Searching films with (11-20) faces for a set band gap

The task was to find, among 9 films with (11-20) faces, one whose band gap was 1.885 eV within 0.100 eV. Candidates were calculated one at a time with HSE06 in the unnamed plane-wave code. Values of mean nearest-neighbour distance for all candidates were already available from earlier calculations:

```
candidate          crystal structure    film  mean nearest-neighbour distance (Å)
BaMg2As2(11-20)                P-3m1   6.7 Å                               2.7596
La2MgHfO6(11-20)                 R-3   8.6 Å                               2.0814
GaCdSbSe(11-20)                  R3m   6.5 Å                               2.5392
Hf2CN4(11-20)                  P-3m1   5.3 Å                               1.6974
MgTiO3(11-20)                    R3c   5.1 Å                               1.8441
In4AsP3(11-20)                  P3m1  10.5 Å                               2.5403
Zn2BeTeSe2(11-20)               P3m1   6.0 Å                               2.3278
SrMg2As2(11-20)                P-3m1   8.8 Å                               2.7201
Zn4CdTeSe4(11-20)                R3m   6.1 Å                               2.4650
```

For films with (11-20) faces, a larger mean nearest-neighbour distance had mostly come with a smaller band gap in earlier results, so the search followed that trend.

For the first candidate, La2MgHfO6(11-20), the band gap came out as 4.997 eV.

The value exceeded the target, so we moved to a larger mean nearest-neighbour distance and took BaMg2As2(11-20) (2.7596 Å), which gave 1.281 eV.

The linear estimate pointed to a mean nearest-neighbour distance of about 2.6494 Å. Among the remaining candidates, SrMg2As2(11-20) was nearest with 2.7201 Å, and it gave 1.878 eV.

With this result the crystal was identified, and the search was complete.